**Finding the pressure that gives Sr3SiSe (P3m1) a chosen minimum optical phonon frequency**

We want to find the pressure at which Sr3SiSe (P3m1) has a minimum optical phonon frequency of 66.71 cm⁻¹, give or take 1.00 cm⁻¹. To get there we run PET-OMat-S calculations in UPET. The list of possible settings is short: 0, 1, 2 and 4 GPa. Nothing outside that list can be run.

The first run is at 0 GPa, and it gives 40.99 cm⁻¹. Starting at the edge of the available settings gave a value below what we want. Nothing lies past that edge, so the search can only continue inward, with 1 GPa. That run gives 48.71 cm⁻¹.

A straight line through the last two runs reaches the target at about 3.3 GPa. The nearest setting we can use is 4 GPa, and it gives 67.11 cm⁻¹. That is within the tolerance of the target, so the search ends here.